We seek the biaxial strain in the (0001) plane at which W3MoSeS7 (P3m1) has a band gap of 0.614 eV. A deviation of 0.020 eV is accepted. The band gap is calculated with PBE+D3(BJ), using GPAW. Calculations are available only at the following settings: -1, 0, +1 and +2 %.

The search starts at +1 %, which gives 0.345 eV.

So far the value is too low. To learn which way to go, we calculate at +2 % as well. This gives 0.162 eV.

Drawing a straight line through the last two points, we expect the target near −0.5 %. The run at 0 %, the nearest setting, gives 0.540 eV.

The last step went the right way, but not far enough. The next run is at −1 %, further on. It gives 0.624 eV.

That value falls within the tolerance, and the search stops here.